Tuning the lattice parameter b of Ag2HgSiTe3O (Cm) by share of Te replaced by Se

To pin down the share of Te replaced by Se at which Ag2HgSiTe3O (Cm) had a lattice parameter b of 8.6094 Å, within 0.0300 Å, a series of r2SCAN runs was made in VASP. Only a fixed set of settings was available for the simulations: 0, 33.3, 66.7 and 100 %.

At 100 %, the starting point, the result was 7.9539 Å. Since the first run, at one end of the settings, had landed too low, the remaining candidates all lay on one side of it. The calculation at 66.7 % followed and returned 8.0434 Å. The change was in the right direction but too small, so 0 % was tried next and gave 8.5891 Å. That was close enough to 8.6094 Å, and the search ended after three runs.